Search for a target minimum direct gap among crystals that contain lead

The question is which of 8 crystals that contain lead has a minimum direct gap of 2.6 eV, within 0.1 eV. The minimum direct gap is calculated for one candidate at a time with SCAN in VASP. Prior to these calculations, the structures had been relaxed with PBE+D3(BJ).

For all candidates, the mean atomic mass is available beforehand, as listed below.

| candidate | structure | mean atomic mass (u) |
|---|---|---|
| CdPbO2 | P4mm | 87.90 |
| Si4PbC7 | P-6 | 33.63 |
| MgPbO2 | Amm2 | 65.88 |
| SnPbO2 | P4/nmm | 89.48 |
| HgPbI4 | P3m1 | 152.56 |
| CdPbI4 | P3m1 | 137.87 |
| SiPbN2 | P3m1 | 65.82 |
| ZnPbI4 | P3m1 | 130.03 |

For crystals that contain lead, the minimum direct gap is mostly larger where the mean atomic mass is higher, according to earlier results. This relation informs the selection.

The first crystal taken up is ZnPbI4, and its minimum direct gap is found to be 2.4 eV. Because the result lies below the target, the choice falls on a crystal with a higher mean atomic mass, namely CdPbI4 (137.87 u). The calculated value is 2.6 eV. The result matches the target of 2.6 eV within the tolerance, so this crystal is the one sought, found after two runs.